### Adjustment of biaxial strain in the (001) plane to meet a density specification for TiVGe4 (F222)

To find the biaxial strain in the (001) plane that brings the density of TiVGe4 (F222) to 6.788 g/cm³ (within 0.010 g/cm³), a series of SevenNet-l3i5 calculations was run in SevenNet. Runs are available only at 0, +0.8, +1.6 and +2.4 %.

First, at 0 %: 6.943 g/cm³. The value so far is too high. Since stretching a crystal usually lowers its density, the next run moves to +0.8 %, which gives 6.866 g/cm³. From the last two points, a linear estimate places the target at about +1.61 %. The run at +1.6 %, the closest setting, returns 6.790 g/cm³. Since this is within tolerance, the search ends after three runs.